The aim of this part was to find the biaxial strain in the (001) plane at which the minimum direct gap of AlGa2P3 (I-4m2) reached 1.371 eV, within 0.020 eV. To answer this, calculations were run with PBEsol in Quantum ESPRESSO 7.5. Because runs were possible at 0, +1, +2 and +3 % only, the search was restricted to this set of settings.

The first setting tried was 0 %, and the result was 1.667 eV.

With the first result too high at the outermost setting, only one direction was left to search. I then ran +2 %, and it gave 1.383 eV.

The result was within the tolerance, and the search ended here after two runs.